The task is to find which of 10 crystals of four elements has a longitudinal speed of sound of 7.9 km/s, within 0.2 km/s. We shall calculate the longitudinal speed of sound with PET-MAD-S 1.6 in UPET, taking one candidate after another.

For every candidate we already know the mean atomic mass, as shown in the following table.

```
candidate     structure  mean atomic mass (u)
LaSc2S4I         P4/mmm                  60.5
Al2GaInSb4           Cm                  90.7
NaSbTeSe            R3m                  87.8
ZnCd3Te2Se2        Cmm2                 102.0
Al5Sb2As2P           Cm                  55.9
SnPb2TeS2          P3m1                 120.8
Al2InB3N6            Cm                  23.8
Ti4Ru2C3N3           Pm                  39.3
AlInBAs3             Cm                  62.9
Mg4Cd5HgTe10       C222                 106.8
```

Earlier results for crystals of four elements show that those with a higher mean atomic mass mostly have a lower longitudinal speed of sound. We use this to guide our choice.

First, Al5Sb2As2P: the calculation gives 5.4 km/s.

We are below the target, so we go to Al2InB3N6, whose mean atomic mass is lower at 23.8 u. This gives 9.0 km/s.

A straight line through the last two results puts the target at a mean atomic mass of about 33.6 u. Of the crystals left, Ti4Ru2C3N3 comes nearest, with 39.3 u, and it gives 7.9 km/s.

The result is near enough to 7.9 km/s, and this crystal is the one we wanted.